This search asks at which pressure Ti (P6/mmm) reaches a c-axis product of resistivity and mean free path of 13.98 ×10⁻¹⁶ Ω m², within 0.40 ×10⁻¹⁶ Ω m². The unnamed code with r2SCAN supplies the values. The available runs use 0, 4, 8 and 12 GPa, and nothing lies in between.

The search begins at 0 GPa, which gives 21.21 ×10⁻¹⁶ Ω m². The search starts at the end of the available range, but the value there is too high. As a result, every remaining candidate lies on one side, and 8 GPa comes next. It yields 15.23 ×10⁻¹⁶ Ω m². The direction is right, the step too small. At 12 GPa, further along, we obtain 13.83 ×10⁻¹⁶ Ω m². This lies within the tolerance, so the search stops after three runs. Between the runs, the value would equal 13.98 ×10⁻¹⁶ Ω m² exactly at about 11.57 GPa.